To identify a crystal with a band gap of 2.386 eV (tolerance 0.100 eV) among 8 crystals of three elements, PBEsol+D3(BJ) calculations were run in GPAW 26.7.0 for one candidate at a time. These calculations were performed on structures previously relaxed with PBEsol.

The mean atomic mass was already known for every candidate and is listed below.

```json
[
  {"candidate": "Ba4Bi2O", "structure": "I4/mmm", "mean atomic mass (u)": 140.5},
  {"candidate": "LiAlO2", "structure": "P4_12_12", "mean atomic mass (u)": 16.5},
  {"candidate": "In3AsP2", "structure": "P3m1", "mean atomic mass (u)": 80.2},
  {"candidate": "ZnSiS3", "structure": "Cc", "mean atomic mass (u)": 37.9},
  {"candidate": "ZnBeS2", "structure": "P3m1", "mean atomic mass (u)": 34.6},
  {"candidate": "Na2CdS2", "structure": "Ibam", "mean atomic mass (u)": 44.5},
  {"candidate": "Ga4Sb3P", "structure": "Cm", "mean atomic mass (u)": 84.4},
  {"candidate": "Ba4Sb2O", "structure": "I4/mmm", "mean atomic mass (u)": 115.5}
]
```

The choice was guided by earlier results for crystals of three elements, in which a higher mean atomic mass mostly went with a smaller band gap.

The initial candidate, Na2CdS2, gave a band gap of 1.700 eV. As the last result was too low, the search moved to a lower mean atomic mass and took ZnBeS2 (34.6 u), giving 3.080 eV. Fitting a straight line to the last two points gave a mean atomic mass of roughly 39.6 u for the target. The candidate nearest to this, ZnSiS3 (37.9 u), gave 2.447 eV. This matched the target of 2.386 eV within the tolerance, so this crystal was the one being looked for.